For GaIn3Se3S (P3m1), we look for the biaxial strain in the (0001) plane that brings the minimum direct gap to 1.18 eV, allowing a tolerance of 0.05 eV. Each run is a PBE+D3(BJ) calculation in GPAW. The settings open to us are limited to -4.5, -3, -1.5 and 0 %, so only these can be considered.

Our starting point is 0 %. There the result is 0.48 eV. Since the first run sat at an extreme setting and gave too low a value, only one direction is left to search. The next run used −1.5 %. It gave 0.76 eV. The direction was right, but the target is not yet reached. Going on to −4.5 %, we obtain 1.29 eV. Since the target falls between the values at −4.5 % and −1.5 %, the next run is at −3 %, between these two settings. We obtain 1.03 eV. Between −4.5 % and −3 % there is no further setting to try, and the target of 1.18 eV sits between their results without either one being close enough. We therefore report −4.5 %, whose result of 1.29 eV is the closer one. If the value changed linearly between the two, the target would be reached at about −3.9 %.